Which of 13 crystals of space group Pm has a shear modulus of 90.61 GPa, within 3.00 GPa? We answer this by calculating the shear modulus with MACE-MPA-0 in MACE, one candidate after the other.

The following table gives the volume per atom for each candidate, as obtained in earlier calculations.

| candidate | volume per atom (Å³) |
|---|---|
| BaSrIn2As2 | 31.237 |
| PdPtIr2Si2Ge2 | 15.484 |
| Fe3Rh3AsP2 | 13.058 |
| Li2Al2SeS3 | 21.148 |
| Ni6PdPtSi8 | 12.848 |
| MgHfFe2Re2 | 15.496 |
| WGeO5 | 11.986 |
| PdPt3SiGe3 | 16.294 |
| Co3Pd3Si2Ge | 13.115 |
| Hf3Nb2Cr3N8 | 10.356 |
| NiPdRu6Si4 | 13.002 |
| MnCo2NiB4 | 7.894 |
| MgHg3S4 | 26.131 |

Among crystals of space group Pm, a larger volume per atom has mostly gone with a lower shear modulus in earlier results, and the search uses this to choose the next candidate.

1. Our first calculation, for WGeO5, gives a shear modulus of 68.50 GPa.
2. That is too low, so the next candidate has a smaller volume per atom: MnCo2NiB4, with 7.894 Å³. It gives 124.29 GPa.
3. The linear estimate from the last two results is a volume per atom of about 10.364 Å³. We take Hf3Nb2Cr3N8, the nearest candidate left with 10.356 Å³, and obtain 90.16 GPa.

Since this matches 90.61 GPa within the tolerance, the search ends with this crystal.